This brief seeks the pressure that brings the density of Pd6Si2Ge (P-6) to 10.264 g/cm³ within 0.020 g/cm³, using PBEsol in GPAW 26.7.0. No settings other than 0, 3, 6 and 9 GPa are available for calculation.

At 0 GPa, the first result is 9.965 g/cm³.

So far the value is too low. It is known that pressure raises the density. Accordingly, 3 GPa is tried next and gives 10.117 g/cm³.

From the last two runs, a linear estimate places the target at roughly 5.9 GPa. The run at 6 GPa, the nearest setting, yields 10.261 g/cm³.

That meets the target of 10.264 g/cm³ within the tolerance, and the search stops after three runs.